The aim here is to find the pressure at which the lattice parameter a of Ti8CN3 (C222) reaches 5.8089 Å, within 0.0040 Å. The calculations use PBEsol in Quantum ESPRESSO. The settings available for the runs were 0, 4, 8 and 12 GPa, and no others.

We start at 0 GPa, which gives 5.8402 Å.
The value so far is too high. Since pressure usually shortens the lattice parameters, the next setting should lie on the side that corrects this, so we try 8 GPa, which gives 5.7781 Å.
A linear estimate from the last two runs puts the target near 4.0 GPa, so we run at 4 GPa, the closest setting available, and get 5.8079 Å.
That is close enough to the target of 5.8089 Å, and the search stops after three runs.